The task was to determine the biaxial strain in the (11-20) plane that brings the density of Ti3Co7Mo3 (R3m) to 8.921 g/cm³ within 0.020 g/cm³. I used PET-OMAD-S in UPET for this. Runs are possible only at the following settings: -1.5, -0.75, 0, +0.75 and +1.5 %.

The first run, at 0 %, gave 8.788 g/cm³. With the result too low, I relied on the fact that stretching a crystal usually lowers its density. That points towards -1.5 %, which gave 8.954 g/cm³. As the runs at -1.5 % and 0 % lie on either side of the target, the next run was at -0.75 %, between them, giving 8.871 g/cm³. Neither -1.5 % nor -0.75 % gives a result within the tolerance, although these two settings are neighbours and their results lie on either side of 8.921 g/cm³. Of the two, -1.5 % comes closest with 8.954 g/cm³. Interpolating linearly between them would put 8.921 g/cm³ at about -1.20 %.

The runs described above are listed below in the order in which they were made.

```
strain (%)  density (g/cm³)
0                     8.788
-1.5                  8.954
-0.75                 8.871
```